This section describes a search for the biaxial strain in the (110) plane that brings the density of FeNi (P4/mmm) to 8.789 g/cm³, within a tolerance of 0.004 g/cm³. All runs used PBEsol in the unnamed plane-wave code. The setting can take only the values 0, +0.5, +1 and +1.5 %, and no other values were available for the calculations.

The first run, at 0 %, gives 8.818 g/cm³. At this point the value is too high. It is known that stretching a crystal usually lowers its density. Following this, we chose +0.5 %, which gives 8.788 g/cm³. This is within the tolerance of the target, and the search ends here. By interpolation between the runs, the exact value of 8.789 g/cm³ corresponds to about +0.483 %.